Goal: a band gap of 2.690 eV ± 0.005 eV for HgCl (I4/mmm), by varying the biaxial strain in the (100) plane. Calculations: r2SCAN+D3(BJ), VASP 6.6.1. Runs are possible only at -2, -1, 0, +1 and +2 %.

A first run at 0 % yields 2.674 eV. The value falls short of the target. A second run at -2 %, to find the direction, gives 2.705 eV. A straight line through the last two runs reaches the target near -1.0 %. The nearest available setting, -1 %, gives 2.688 eV. The target of 2.690 eV is met within the tolerance, and the search stops here.